Which of 11 crystals that contain germanium has an elastic constant C44 of 24.5 GPa, within 6.0 GPa? We answer this by calculating one candidate at a time with PBEsol in VASP 6.6.1. For each candidate, the volume per atom is known from previous calculations, as listed here.

| candidate | volume per atom (Å³) |
|---|---|
| SrGeSn (P-6m2) | 28.539 |
| TiPdGe (half-Heusler) | 16.975 |
| VSiGe (P4/nmm) | 13.411 |
| PtGeO2 (R-3m) | 12.187 |
| Ge2C (I4_1/amd) | 15.125 |
| ZnCu2GeS4 (I-42m) | 18.201 |
| Mg3ZnGe2O8 (P-3m1) | 11.009 |
| CuAgPdGe (F-43m) | 14.531 |
| Si3Ge3N8 (R-3m) | 9.120 |
| HfNbGe2 (P4/mmm) | 18.389 |
| Ge2SnN4 (R3m) | 11.069 |

Among crystals that contain germanium, a larger volume per atom mostly goes with a lower elastic constant C44, as earlier results show. We use this to choose which candidate to calculate.

1. We start with PtGeO2 and obtain an elastic constant C44 of 34.5 GPa.
2. The result is above the target. We therefore choose a candidate with a larger volume per atom, namely VSiGe (13.411 Å³), and obtain 178.1 GPa.
3. Against expectation, the value for VSiGe moved away from the target. We keep in mind that the volume per atom is only a rough guide and carry on. Since we are above the target, we move to a larger volume per atom. SrGeSn, at 28.539 Å³, gives 21.8 GPa.

This value matches the target of 24.5 GPa, so the crystal is the one sought, and we stop here.